Finding the biaxial strain in the (010) plane that gives Ru2SiGe (P2_1) the wanted volume per atom

Question: at which biaxial strain in the (010) plane does Ru2SiGe (P2_1) reach a volume per atom of 13.866 Å³, to within 0.020 Å³? The answer comes from r2SCAN calculations run in GPAW. We only have calculations at -1.2, 0, +1.2 and +2.4 %, so those are the settings to choose from.

We start at 0 %, which gives 13.709 Å³.

The value so far is too low. Since stretching a crystal usually gives it more volume, the next setting to try is +1.2 %, which gives 13.865 Å³.

That counts as a match for the target, and the search ends here after two runs.